Searching crystals that contain palladium for a target maximum atomic spin moment

Target: a maximum atomic spin moment of 3.92 μB, within 0.10 μB. Candidates: 14 crystals that contain palladium. Method: PBE in Quantum ESPRESSO, one crystal per run.

For each candidate we already have the mean nearest-neighbour distance from previous calculations, as listed here:

| candidate | structure | mean nearest-neighbour distance (Å) |
|---|---|---|
| Ni5Pd | P-6m2 | 2.4879 |
| FePd3 | Pmmn | 2.7301 |
| FePd | R-3m | 2.6839 |
| Ni2PdPt | P4/mmm | 2.6325 |
| Fe4Pd | R-3m | 2.4776 |
| FeNiPdIr | Pmmm | 2.6202 |
| MnCoPd2 | Pmmm | 2.6854 |
| InCoAgPd3 | P3m1 | 2.6923 |
| Ni4PdPt | R-3m | 2.3839 |
| CoNi2Pd | F-43m | 2.5197 |
| NiPd | P4/nmm | 2.5339 |
| Co3Pd | P-6m2 | 2.4964 |
| Co2PdPt | P4/mmm | 2.6577 |
| MnFePd6 | P4/mmm | 2.7449 |

In earlier results for crystals that contain palladium, candidates with a larger mean nearest-neighbour distance mostly showed a larger maximum atomic spin moment. That trend guides the selection here.

Starting with Fe4Pd, we obtain 2.79 μB.

That is below the target, so the next candidate should have a larger mean nearest-neighbour distance: FeNiPdIr, whose mean nearest-neighbour distance is 2.6202 Å. It gives 3.12 μB.

Since the value is too low, the next choice is InCoAgPd3, whose mean nearest-neighbour distance of 2.6923 Å is larger. It yields 2.12 μB.

InCoAgPd3 went the wrong way, contrary to the rule of thumb. Clearly the mean nearest-neighbour distance does not decide everything here, and we carry on. Since the value is too low, the next choice is MnFePd6, whose mean nearest-neighbour distance of 2.7449 Å is larger. It yields 3.94 μB.

That result is within the tolerance, so this crystal is the one sought.